# Finding the strain along [111] under uniaxial stress that sets the Debye temperature of BAs (zinc blende)

We ask at which strain along [111] under uniaxial stress the Debye temperature of BAs (zinc blende) reaches 668 K, within 1 K. PBEsol calculations in Quantum ESPRESSO answer this. Calculations are available only at 0, +1.5, +3 and +4.5 %.

The search begins at 0 %, with a result of 680 K.

The search began at an end of the available settings. That result exceeds the target. The next candidate is +3 %, on the only side left. It yields 668 K. The tolerance is met, and the search ends here.